**Which strain along [0001] under uniaxial stress gives GaIn5N6 (P3m1) the uniaxial stress we want?**

For GaIn5N6 (P3m1), the aim is a uniaxial stress of -1.62 GPa, within 0.20 GPa. The question is what strain along [0001] under uniaxial stress gets there, and LDA calculations in CP2K answer it. Runs are possible at -1, -0.5, +0.5 and +1 %, and at no other settings.

A first calculation is made at -1 %. It returns -1.99 GPa. The result so far is too low, and physics points the way: more stretching needs more tensile stress. Moving accordingly to +0.5 % gives 1.17 GPa.

Since -1 % and +0.5 % bracket the target, -0.5 %, which lies between them, comes next. The result is -0.96 GPa. Here the search comes up empty. Results for the neighbouring settings -1 % and -0.5 % enclose the target of -1.62 GPa, but both miss the tolerance. Closest is -1 %, at -1.99 GPa, and a straight line between the two results meets the target near -0.82 %.